This section determines, by PBE+D3(BJ) calculations in VASP, the share of Cl replaced by Br for which the formation energy of ZrCl4 (P2/c) is -1.7468 eV/atom, within 0.0100 eV/atom. No settings other than 0, 37.5, 50, 75 and 100 % are accessible to calculation.

A first calculation at 0 % gives a value of -1.9182 eV/atom. The value from the first run was too low, and that run already used an extreme setting. So the search can only go one way. 37.5 % comes next and gives -1.8092 eV/atom. A linear estimate from the last two runs places the target near 59 %. The closest available setting is 50 %, which gives -1.7741 eV/atom. The last step went the right way but not far enough, so the next run is made further on, at 100 %. It gives -1.6350 eV/atom. The target lies between the results at 50 % and 100 %, so the next run is made at 75 %, between them. It gives -1.7035 eV/atom. No setting was found. The results for 50 % and 75 % enclose the target of -1.7468 eV/atom without either lying within the tolerance. A straight line between them meets the target at about 60 %. Of the two, 50 % gives the nearer value, -1.7741 eV/atom.